Finding the biaxial strain in the (100) plane that gives Hf2Rh (I4/mcm) the density of states near the Fermi level I want

The question is at which biaxial strain in the (100) plane the density of states near the Fermi level of Hf2Rh (I4/mcm) reaches 1.026 states/eV per atom, within 0.010 states/eV per atom, and LDA calculations in SIESTA are used to find it. The crystal structures were relaxed beforehand with r2SCAN. The calculations can only be done at -1, 0, +1 and +2 %, not at values in between.

The first run, at 0 %, gives 1.175 states/eV per atom.

That is higher than wanted. To find out in which direction to move, a second run was done at −1 %, with the result 1.232 states/eV per atom.

Following a linear estimate based on the last two runs, the target lies near +2.6 %. The nearest available choice, +2 %, gives 1.032 states/eV per atom.

This is close enough to the target of 1.026 states/eV per atom, and the search ends after three runs.